At which biaxial strain in the (0001) plane does the minimum direct gap of AlGaO3 (R3c) come to 4.07 eV, within 0.02 eV? I settle this with PBE calculations in Quantum ESPRESSO. I can run the calculations only at the following settings: -3, -2, -1 and 0 %.

At 0 %, the first calculation yields 3.74 eV.

I began at the extreme setting of the range. That result fell short of the target, which leaves only the settings on one side. With −1 % I get 3.86 eV.

A straight line through the last two runs reaches the target at about −2.8 %. The nearest available setting is −3 %, which gives 4.07 eV.

This is within the tolerance, so I stop here.